The effective hole mass across crystals that contain arsenic: a search for a set value

Which of 11 crystals that contain arsenic has an effective hole mass of 0.26 mₑ, within 0.01 mₑ, is determined by calculating the effective hole mass of one candidate at a time with LDA in CP2K. Earlier calculations give the following values of band gap for the candidates.

```
candidate            band gap (eV)
AlGaIn4As2P4 (C222)          0.608
Al3Ga4As7 (R3m)              0.875
Al2Ga4SbAs4P (C2)            0.618
B4AsP3 (R3m)                 1.056
Al6AsP5 (P-4m2)              1.339
Al4SbAs3 (Cm)                1.087
Al2Ga4SbAs2P3 (Cm)           0.650
Ga3As2P (Imm2)               0.821
Ga2In2AsP3 (Amm2)            0.513
Al6SbAs4P (C222)             1.192
Sc2AlGa4InAs8 (Pm)           0.503
```

Earlier results show that for crystals that contain arsenic the effective hole mass is mostly larger when the band gap is larger. The choice of candidates follows this trend.

The search begins with Al2Ga4SbAs2P3, which gives 0.19 mₑ. As the result lies below the target, Al3Ga4As7 is chosen next for its larger band gap of 0.875 eV. It yields 0.14 mₑ. The result for Al3Ga4As7 moved away from the target, contrary to the rule of thumb, so the band gap alone does not determine the outcome. The search continues. Since the value falls short of the target, the search moves to a larger band gap and takes Al6AsP5 (1.339 eV). Its result is 0.33 mₑ. From the last two results, a linear estimate locates the target at a band gap of about 1.168 eV. Al6SbAs4P, at 1.192 eV, is the closest candidate left and gives 0.26 mₑ. The value is within the tolerance of the target, so this is the crystal that was looked for, and four runs were needed.